**Selection among crystals of three elements by effective hole mass**

From a set of 11 crystals of three elements, a crystal with an effective hole mass of 1.54 mₑ is sought, with a tolerance of 0.05 mₑ. The effective hole mass is computed for one candidate at a time using TPSS in Quantum ESPRESSO. The crystal structures used in these calculations had previously been relaxed with r2SCAN. The minimum direct gap of each candidate is known from earlier calculations and is listed below.

```
candidate         structure  minimum direct gap (eV)
KICl2                  R-3m                     2.56
RbNaH2               P4/mmm                     2.43
NaCaBr3    cubic perovskite                     3.80
HfSiS4             I4_1/amd                     2.13
RbICl2                 R-3m                     2.56
ZnHgS2               P6_3mc                     0.56
HfSiC2               P6_3mc                     1.15
HfSiO4             I4_1/amd                     6.07
CsRbH2               P4/mmm                     2.64
ZrSiC2               P6_3mc                     0.74
CsICl2                 R-3m                     2.65
```

The selection of candidates is guided by earlier results for crystals of three elements, in which a larger minimum direct gap mostly goes with a larger effective hole mass.

1. For RbICl2, the first crystal considered, the calculation gives 1.38 mₑ.
2. Being below the target, this result points to a crystal with a larger minimum direct gap. CsICl2, whose minimum direct gap is 2.65 eV, gives 1.52 mₑ.

This crystal meets the criterion, and no further candidates need to be examined.